Calculations with LDA, carried out in CP2K 2026.2, are used to find the pressure at which ZrTiGe2O6 (I4mm) has a band gap of 1.39 eV, to within 0.01 eV. Before these calculations, the structures were relaxed with PBEsol. At settings other than 0, 5, 10 and 15 GPa, no runs could be done.

The first run, at 15 GPa, gives 1.35 eV.

The value from the first run is too low, and that run used the extreme setting. Accordingly, the search continues on the one remaining side with 10 GPa, which gives 1.39 eV.

At 10 GPa the value is 1.39 eV, which satisfies the target. In all, two runs were required.